The question here is at which biaxial strain in the (110) plane the band gap of Ba2ZrSnO6 (P4/mmm) reaches 3.5 eV, within 0.1 eV. We answer it with PBEsol calculations in VASP 6.6.1. The calculations are restricted to the following settings: -2.4, -1.2, 0, +1.2 and +2.4 %.

We begin at 0 %, which yields 3.3 eV. That result is too low. To see which direction raises it, a second run is made at +1.2 %, giving 3.1 eV. Drawing a straight line through the two most recent points gives roughly -1.2 % for the target. The closest setting we can use is -1.2 %, and it yields 3.5 eV. The result is close enough to the target of 3.5 eV, and the search stops after three runs.